Target: a density of 6.222 g/cm³ ± 0.006 g/cm³ for GaN (wurtzite), by adjusting the strain along [0001] under uniaxial stress. Calculations: PET-OMAD-S, UPET. Settings available for runs: -3, -2, -1 and 0 %. Intermediate values are not covered.

The first run, at 0 %, gives 6.109 g/cm³. So far the result is too low. It is known that stretching a crystal usually lowers its density, so -1 % is the next setting to try. It gives 6.147 g/cm³. From a linear estimate the target lies at about -3.0 %. Running at the nearest setting, -3 %, yields 6.219 g/cm³. That is close enough to the target of 6.222 g/cm³, and no further runs are needed.

The table below lists all runs described above, in the order in which they were made.

| strain (%) | density (g/cm³) |
|---|---|
| 0 | 6.109 |
| -1 | 6.147 |
| -3 | 6.219 |